**Determination of the biaxial strain in the (001) plane giving a set strain normal to the plane for Co (fcc)**

Target: a strain normal to the plane of 1.59 % within 0.30 % for Co (fcc). Variable: biaxial strain in the (001) plane. Calculations: r2SCAN, VASP. The admissible settings are -2.4, -1.2, +1.2 and +2.4 %, and no others.

The first run is at +1.2 % and gives −1.47 %.

It is known that a crystal that is stretched in a plane usually gets thinner across it. With the value too low, the search moves to −2.4 %, which gives 2.78 %.

The last two runs, joined by a straight line, put the target near −1.4 %. Run at −1.2 %, the closest available: 1.38 %.

That meets the target of 1.59 % within the tolerance, so no further run is needed.